## Finding a crystal with a given band gap among crystals of space group R3m that contain oxygen

This search goes through 9 crystals of space group R3m that contain oxygen to find one with a band gap of 4.62 eV, within 0.10 eV. Candidates are calculated one by one with HSE06, using VASP. The structures used here are not relaxed with the same method. They were relaxed earlier with r2SCAN. The following table shows each candidate with its known mean atomic mass.

| candidate | mean atomic mass (u) |
|---|---|
| MgScGaO4 | 29.0 |
| Mg2Zn2CdO5 | 37.2 |
| HfTiPb2O6 | 73.7 |
| In2O3 | 55.5 |
| NaCNO | 16.3 |
| LiBrO3 | 27.0 |
| ZnFe4NiO8 | 34.0 |
| MgZnCd2O4 | 47.3 |
| YAlO3 | 32.8 |

To decide which candidate to try, we use what is known about crystals of space group R3m that contain oxygen. Earlier results show that those with a higher mean atomic mass mostly have a smaller band gap.

Candidate 1 is HfTiPb2O6, with a calculated band gap of 4.04 eV. To raise the result, we choose a lower mean atomic mass. The candidate In2O3 (55.5 u) gives 2.01 eV. For In2O3, the value went the wrong way, contrary to the rule of thumb. This shows that the mean atomic mass is not the only factor. We continue. To raise the result, we choose a lower mean atomic mass. The candidate MgScGaO4 (29.0 u) gives 4.97 eV. From the last two results, a straight line points to a mean atomic mass near 32.1 u. YAlO3 is nearest among those left, with 32.8 u, and gives 4.60 eV. This result is within the tolerance, so this is the crystal being sought.